The pressure at which In2CuAu4Sn (Pmm2) attains a lattice parameter a of 3.312 Å, within 0.020 Å, is sought through calculations with r2SCAN in VASP. The computed data cover only the settings 0, 4, 8, 12 and 16 GPa.

At 0 GPa the result is 3.531 Å. The value so far is too high. Since pressure usually shortens the lattice parameters, the next run uses 4 GPa, which gives 3.401 Å.

A straight line through the last two runs reaches the target at about 6.7 GPa, and the nearest available setting, 8 GPa, gives 3.302 Å. This meets the target within the tolerance and concludes the search.